## Finding the strain along [001] under uniaxial stress that gives Cd5Te2SeS2 (I-4m2) a chosen transverse strain

Let me now determine at which strain along [001] under uniaxial stress the transverse strain of Cd5Te2SeS2 (I-4m2) equals 0.98 % to within 0.10 %. I calculate it with AM05, running SIESTA 5.4.2. Keep in mind that the only settings I am able to compute are -2.4, -1.2, +1.2 and +2.4 %.

I begin at +1.2 %, which gives −0.47 %. The value so far is too low. Since a crystal that is stretched in one direction usually shrinks across it, I move to −1.2 %, which gives 0.48 %. A straight line through the last two runs reaches the target at about −2.5 %. The nearest setting available is −2.4 %, which gives 0.97 %. That is within the tolerance, so I stop here.